We search for the biaxial strain in the (010) plane at which the strain normal to the plane of AlNiCu2 (Cmmm) equals 4.3 % within 0.5 %, using PBE in VASP 6.6.1. Runs can only be done at -3, -1.5, +1.5 and +3 %. Nothing in between is available.

A first run at -1.5 % gives a value of 2.3 %.
The value so far is too low. Since a crystal that is stretched in a plane usually gets thinner across it, the next run moves to -3 %, which gives 4.5 %.
This lies within the tolerance, and the search ends.
Linear interpolation between the runs places an exact 4.3 % near -2.86 %.